# Si (diamond): adjusting share of Si replaced by Sn to reach a required lattice parameter a

The task is to find the share of Si replaced by Sn at which Si (diamond) has a lattice parameter a of 6.18 Å, to within 0.06 Å. Calculations with PBEsol, run in SIESTA 5.4.2, are used for this. Runs can be carried out at 0, 37.5, 62.5, 87.5 and 100 %, and at no other setting.

At 37.5 %, the starting point, the result is 5.88 Å.

The value is below the target. Since a single point gives no direction, a second run follows at 62.5 %. It gives 6.16 Å. Since this value is within the tolerance, no further run is needed. In total, the search took two runs.